Using PBEsol in VASP, we look for the biaxial strain in the (010) plane that gives Nb2O5 (C2/m) an effective hole mass of 1.909 mₑ, within 0.002 mₑ. Calculations are available only at the following settings: -2, -1, 0, +1 and +2 %.

We begin at 0 % and obtain 1.933 mₑ. The value is too high. Since one run alone does not show which way to go, we make a second at +2 %, which gives 1.995 mₑ. The last two runs, joined by a straight line, point to roughly -0.8 %. At -1 %, the nearest available setting, the result is 1.915 mₑ. Continuing in the same direction to -2 %, since the last step fell short, we find 1.910 mₑ. This is close enough to the target, and no further run is needed.